Search over thickness of a film with (0001) faces for a target band gap in Ga2Se3 (P6_122)

The target is a band gap of 3.1 eV ± 0.1 eV for Ga2Se3 (P6_122). The thickness of a film with (0001) faces is varied, and each setting is evaluated with GLLB-SC in GPAW 26.7.0. The crystal structures used here had previously been relaxed with PBEsol. Of all conceivable settings, runs are possible only at 6.4, 9.6, 12.8 and 16 Å.

The first run, at 16 Å, gave 2.0 eV. The first run was made at the extreme end of the available settings, and its result was too low. Only settings on one side therefore remain, and 9.6 Å was taken next. It gave 2.2 eV.

This moved towards the target without reaching it. Continuing in the same direction, 6.4 Å gave 3.1 eV. This lies within the tolerance, and the search was completed.